Adjusting the biaxial strain in the (001) plane to obtain a chosen density for CaIrO3 (Cmcm)

To find the biaxial strain in the (001) plane at which CaIrO3 (Cmcm) has a density of 7.850 g/cm³, within 0.020 g/cm³, a series of SevenNet-l3i5 calculations was run in SevenNet. Runs can be performed at -0.8, 0, +0.8 and +1.6 %, and at no settings in between.

At 0 %, the first calculation gives a value of 7.978 g/cm³. At this point the result is too high. It is known that stretching a crystal usually lowers its density. This points the search toward +0.8 %, where the value is 7.895 g/cm³. A straight line through the last two runs reaches the target at about +1.23 %. The nearest available setting is +1.6 %, which gives 7.811 g/cm³. Both neighbouring settings, +0.8 % and +1.6 %, miss the tolerance, although the target of 7.850 g/cm³ lies between their results. The search therefore reports +1.6 % as the closest, with 7.811 g/cm³. Interpolating linearly between the two results gives an estimate of about +1.23 %.